# Finding a target surface energy within films that contain iodine

Here I try to find, out of 11 films that contain iodine, one whose surface energy is 0.17 J/m² within 0.02 J/m². Each candidate is calculated separately with PBEsol in VASP.

The table gives the mean nearest-neighbour distance of each candidate, taken from earlier calculations.

```json
[
  {"candidate": "CaI2(001)", "crystal structure": "Pnnm", "film": "13.7 Å", "mean nearest-neighbour distance (Å)": 3.025},
  {"candidate": "SbTe2I(001)", "crystal structure": "Pmma", "film": "11.3 Å", "mean nearest-neighbour distance (Å)": 2.904},
  {"candidate": "FeBiI(100)", "crystal structure": "Pmn2_1", "film": "7.5 Å", "mean nearest-neighbour distance (Å)": 2.514},
  {"candidate": "Cd2AsI(11-20)", "crystal structure": "R3m", "film": "9.0 Å", "mean nearest-neighbour distance (Å)": 2.634},
  {"candidate": "Cd2P3I(001)", "crystal structure": "C2/c", "film": "14.7 Å", "mean nearest-neighbour distance (Å)": 2.460},
  {"candidate": "InAg2IN2(100)", "crystal structure": "I-4m2", "film": "8.5 Å", "mean nearest-neighbour distance (Å)": 2.276},
  {"candidate": "RbPbI3(010)", "crystal structure": "Pnma", "film": "9.5 Å", "mean nearest-neighbour distance (Å)": 3.154},
  {"candidate": "KIO3(010)", "crystal structure": "P2_1/m", "film": "6.4 Å", "mean nearest-neighbour distance (Å)": 1.978},
  {"candidate": "AgAuI2(11-20)", "crystal structure": "R3m", "film": "4.6 Å", "mean nearest-neighbour distance (Å)": 2.674},
  {"candidate": "PtI2(010)", "crystal structure": "P2_1/c", "film": "12.8 Å", "mean nearest-neighbour distance (Å)": 2.578},
  {"candidate": "Cs2SnI6(111)", "crystal structure": "Fm-3m", "film": "20.0 Å", "mean nearest-neighbour distance (Å)": 3.121}
]
```

Among films that contain iodine, those with a larger mean nearest-neighbour distance have mostly shown a lower surface energy in earlier results. I relied on this when selecting candidates. For Cd2P3I(001), the first candidate, I get 0.74 J/m². Too high, so next comes RbPbI3(010) with a larger mean nearest-neighbour distance of 3.154 Å, giving 0.17 J/m². So this crystal is the one I was looking for, found after two runs.